The task is to find a crystal with a minimum direct gap of 4.964 eV, within 0.200 eV, among 14 films that contain potassium. Each candidate is calculated separately with PBEsol in the unnamed plane-wave code. The following table gives the mean nearest-neighbour distance of the candidates. The values come from earlier calculations.

| candidate | crystal structure | film | mean nearest-neighbour distance (Å) |
|---|---|---|---|
| K2Na3Cl5(100) | I4/mmm | 4.2 Å | 2.740 |
| K2PtC2(11-20) | P-3m1 | 5.1 Å | 1.995 |
| KHgAs(11-20) | P6_3/mmc | 6.8 Å | 2.794 |
| KAgSb2S4(100) | C2 | 13.6 Å | 2.528 |
| K2HfSb2S6(10-10) | P-3 | 17.6 Å | 2.608 |
| KNa2SbS4(001) | I-42m | 3.9 Å | 2.583 |
| K4ZnP2(11-20) | R-3m | 13.9 Å | 2.760 |
| K2O(110) | antifluorite | 11.2 Å | 2.667 |
| KLaTi2O6(100) | I-42m | 10.9 Å | 1.989 |
| KSbO3(10-11) | R-3 | 9.1 Å | 2.087 |
| Cs3K2AgSb2(11-20) | R-3m | 9.3 Å | 3.197 |
| K2ZnCdBi2(11-20) | P-6m2 | 7.2 Å | 2.952 |
| KClO3(010) | P2_1/m | 14.0 Å | 1.745 |
| K2SiF6(110) | Fm-3m | 5.7 Å | 1.918 |

Among films that contain potassium, a larger mean nearest-neighbour distance has in earlier results mostly gone together with a smaller minimum direct gap. The search draws on this tendency. The search starts with KHgAs(11-20). The result is 0.209 eV. Too low a result points to a crystal with a smaller mean nearest-neighbour distance. The choice is KClO3(010), with 1.745 Å. It yields 5.095 eV. This lies within the tolerance. This crystal is the one that was sought.